We ask at which pressure the lattice parameter c of Sr2SnPbO6 (P4/mmm) reaches 8.2278 Å, within 0.0050 Å. We answer this with r2SCAN calculations in the unnamed plane-wave code. Calculations are available only at 0, 2, 4 and 6 GPa.

The initial setting is 0 GPa. It yields 8.3004 Å.

The result to date is too high. The next step follows from the fact that pressure usually shortens the lattice parameters. Setting 2 GPa gives 8.2622 Å.

A linear estimate from the last two runs points to about 3.8 GPa. We run the closest available setting, 4 GPa. This yields 8.2267 Å.

At 4 GPa, we obtain 8.2267 Å. This satisfies the target of 8.2278 Å.